Aim: find which of 12 single layers reaches a minimum direct gap of 1.13 eV, give or take 0.03 eV. Method revPBE, program GPAW, one crystal at a time. Table of mean nearest-neighbour distance for the candidates, taken from earlier calculations:

| candidate | mean nearest-neighbour distance (Å) |
|---|---|
| SnSe | 2.74 |
| MoTe2 | 2.74 |
| Sc2Te2Se | 2.86 |
| ZnAl2S4 | 2.29 |
| ZrSe2 | 2.72 |
| WMoTe4 | 2.74 |
| SnTe | 2.94 |
| Bi2Te2Se | 3.09 |
| ScInTeSe2 | 2.80 |
| ScSbTeSe2 | 2.84 |
| ScBiTeSe2 | 2.87 |
| PtSe2 | 2.54 |

I go by a trend from earlier results for single layers: the ones with a larger mean nearest-neighbour distance mostly have a smaller minimum direct gap.

First candidate: PtSe2. Its minimum direct gap comes out as 1.48 eV. That is above the target. I move to a larger mean nearest-neighbour distance and take SnSe (2.74 Å), which gives 1.14 eV. This crystal meets the target of 1.13 eV, and the search is over.